**Finding the strain along [100] under uniaxial stress at which Ba2ScTaO6 (Pmm2) reaches a target uniaxial stress**

Here the strain along [100] under uniaxial stress is varied until the uniaxial stress of Ba2ScTaO6 (Pmm2) comes to 6.3 GPa, allowing 0.7 GPa either way. Each run is a PBE calculation in CP2K 2026.2. Runs can be set up at -3, -1.5, +1.5 and +3 %, but not at any setting other than these.

The first calculation is at +1.5 % and yields 3.4 GPa. So far the result is too low, and because more stretching needs more tensile stress, the search moves to +3 %. That run gives 6.4 GPa. That falls within the tolerance around the target, which ends the search.